## Identifying a crystal with a required minimum direct gap among films that contain barium

We sought, among 8 films that contain barium, a crystal with a minimum direct gap of 3.2 eV, within 0.1 eV. The minimum direct gap was calculated for one candidate at a time with r2SCAN+rVV10 in the unnamed code.

The mean nearest-neighbour distance of each candidate, as known from earlier calculations, is listed in the table below.

```
candidate          crystal structure    film  mean nearest-neighbour distance (Å)
BaSrCa2Sb2O(100)                I4mm   4.8 Å                                 2.71
Ba3Lu2O6(101)                 I4/mmm   4.2 Å                                 2.23
Ba3Sc2O6(101)                 I4/mmm   8.1 Å                                 2.19
BaNiF6(11-20)                   R-3m  11.0 Å                                 1.89
BaMoO4(001)                   I4_1/a   6.3 Å                                 1.92
Ba2YNbO6(110)                  Fm-3m   6.0 Å                                 2.11
Ba4CdHgSn2(10-10)               R-3m   3.5 Å                                 3.36
BaMg2As2(11-20)                P-3m1   6.7 Å                                 2.76
```

The choice of the next candidate draws on earlier results for films that contain barium, in which a larger mean nearest-neighbour distance was mostly accompanied by a smaller minimum direct gap. We began with BaMoO4(001), obtaining a minimum direct gap of 4.4 eV. This is too high, so a crystal with a larger mean nearest-neighbour distance was chosen next: Ba3Lu2O6(101), with a mean nearest-neighbour distance of 2.23 Å. It gives 3.0 eV. The last two results, connected by a straight line, point to a mean nearest-neighbour distance of around 2.19 Å. Of those remaining, Ba3Sc2O6(101) lies nearest at 2.19 Å and yields 3.2 eV. This crystal is therefore the one sought, and the search ends here.